The mean nearest-neighbour distance of CdTe (rock salt) versus the biaxial strain in the (111) plane, and where it meets the target

The question is at which biaxial strain in the (111) plane the mean nearest-neighbour distance of CdTe (rock salt) reaches 3.0498 Å, within 0.0010 Å. I answered it with calculations using r2SCAN in GPAW 26.7.0. Runs were only possible at -1.5, -0.75, 0, +0.75 and +1.5 %, so the answer is limited to those points.

A first run at 0 % yields 3.0347 Å. So far the result is too low, and stretching a crystal usually moves its atoms apart. That points to +0.75 %, and running it gave 3.0421 Å. Linearly, the last two runs point to about +1.53 %. I used +1.5 %, the nearest setting, and got 3.0502 Å. That matches 3.0498 Å within tolerance, so the search is done.